I searched 13 crystals that contain iodine for a band gap of 1.97 eV, allowing 0.10 eV. The calculations were made with r2SCAN in the unnamed code, one candidate after another. The mean atomic mass is already known for every candidate and is listed below:

| candidate | structure | mean atomic mass (u) |
|---|---|---|
| GeI4 | Pa-3 | 116.0 |
| AgI | zinc blende | 117.4 |
| CsI | rock salt | 129.9 |
| SrTlI3 | cubic perovskite | 134.5 |
| NaI | CsCl type | 74.9 |
| H3C5I2N | Fmm2 | 30.1 |
| AuI | P4_2/ncm | 161.9 |
| PbI2 | R-3m | 153.7 |
| KI | zinc blende | 83.0 |
| K2ICl | R-3m | 60.1 |
| NaI | zinc blende | 74.9 |
| HgI2 | P4_2/nmc | 151.5 |
| Rb4I3Cl | Pm-3m | 94.8 |

The search was guided by a trend seen in earlier results for crystals that contain iodine, namely that a higher mean atomic mass mostly comes with a smaller band gap. For Rb4I3Cl, the first candidate, the result was 4.53 eV. The result being too high, the next candidate was AuI, which has a higher mean atomic mass (161.9 u). It gave 1.97 eV. This is the crystal I was looking for, so the search ends here.